The task is to determine the pressure that brings the density of Cs2NaAuCl6 (I4/mmm) to 4.5 g/cm³ ± 0.1 g/cm³, by calculations with SevenNet-0 in SevenNet. Only the settings 0, 1.5, 3 and 6 GPa can be computed.

Starting at 0 GPa, the calculation returns 3.5 g/cm³.

So far the result is too low. It is known that pressure raises the density. The search therefore moves to 3 GPa, which gives 4.1 g/cm³.

A straight line through the last two runs reaches the target at about 5.0 GPa. The nearest available setting is 6 GPa, which gives 4.5 g/cm³.

With the target at 4.5 g/cm³, the result falls within the tolerance. The search therefore stops.